Finding the biaxial strain in the (001) plane that gives K2TaBr6 (Fm-3m) a chosen volume per atom

At which biaxial strain in the (001) plane does the volume per atom of K2TaBr6 (Fm-3m) reach 30.44 Å³, within 0.04 Å³? Calculations with PBEsol in VASP 6.6.1 answer this. We are restricted to the settings -1.5, -0.75, 0, +0.75 and +1.5 %, since these are the only ones for which calculations can be run.

At 0 %, the starting point, the result is 30.63 Å³. It helps here to recall that stretching a crystal usually gives it more volume. The value obtained so far is too high, so the next run uses −1.5 %, on the side this indicates, and yields 30.19 Å³. By a linear estimate from the two latest runs the target lies at about −0.65 %, so the next run is made at −0.75 %, the nearest setting available. It gives 30.42 Å³. This is close enough to the target, and no further run is needed.